## Finding the biaxial strain in the (001) plane that gives Sc3AlN4 (C2/m) a chosen mean nearest-neighbour distance

For Sc3AlN4 (C2/m), we look for the biaxial strain in the (001) plane that gives a mean nearest-neighbour distance of 2.12 Å (within 0.01 Å). Calculations with r2SCAN in the unnamed code will tell us. The answer must come from the settings we can actually run. Those are -2.4, -1.6, -0.8 and 0 %, and only those.

We start at 0 %. The result is 2.16 Å. So far the value is too high. Since stretching a crystal usually moves its atoms apart, the search moves to -0.8 %. That run gives 2.15 Å. The last step went the right way, but not far enough. So we go further, to -1.6 %. It gives 2.14 Å. That step helped, but not enough. We take the next one in the same direction, to -2.4 %. It returns 2.12 Å. That meets the tolerance. No further runs are needed.